## Target change in volume per atom for NaI (rock salt): search over pressure

For NaI (rock salt), the pressure is varied until the change in volume per atom comes to -12.3 % within 0.5 %. Runs use VASP with r2SCAN. Only the settings 1, 2, 3 and 4 GPa are available for runs.

Starting at 1 GPa, the result is -4.9 %. The first run was made at an end of the range, and its value exceeds the target. This leaves settings on one side only, and 3 GPa, run next, gives -12.0 %. That is close enough to -12.3 %, and no further runs are made.